I want the biaxial strain in the (001) plane at which Mg2TiO4 (Imma) has a density of 3.508 g/cm³, to within 0.006 g/cm³. The runs are rigid-ion Morse calculations in LAMMPS. My calculations are restricted to -1.5, 0, +1.5 and +3 %, so the answer has to come from those runs.

At +1.5 % the first run gives 3.423 g/cm³. The last result is too low, and stretching a crystal usually lowers its density. I therefore chose 0 % as the next setting. Result: 3.465 g/cm³. The linear estimate from the last two runs is about -1.5 %. Nearest setting available: -1.5 %. Result: 3.511 g/cm³. This is close enough to 3.508 g/cm³, and the search ends.

I list the runs above again in the table, in the order in which they were made.

```
strain (%)	density (g/cm³)
1.5	3.423
0	3.465
-1.5	3.511
```